The question here is at which biaxial strain in the (001) plane the mean nearest-neighbour distance of YCrO4 (I4_1/a) reaches 1.8423 Å, within 0.0010 Å. Calculations with PET-OMat-S in UPET answer it. One thing to be aware of is that the setting cannot be varied freely. Runs are possible at -2, -1, 0, +1 and +2 % and at no other values.

A first run at 0 % gives 1.8351 Å. The current result is too low, and stretching a crystal usually moves its atoms apart. Putting those two together, the next setting to try was +1 %. It gave 1.8427 Å. That is within the tolerance, so the search stops here.